For Li2TaCo3O8 (R-3m), the strain along [0001] under uniaxial stress is varied until the transverse strain comes to −0.453 %, within 0.050 %. The calculations use PET-MAD-S 1.6 in UPET 0.3.1. Only the settings -2, -1, +1 and +2 % are available for runs.

Starting at −2 % gives 0.493 %. Value too high. The correction follows from the fact that a crystal that is stretched in one direction usually shrinks across it, so +1 % is run next and gives −0.245 %. The last two results, joined by a straight line, reach the target at about +1.8 %. At +2 %, the nearest available setting, the result is −0.474 %. This is within the tolerance, and the search ends after three runs.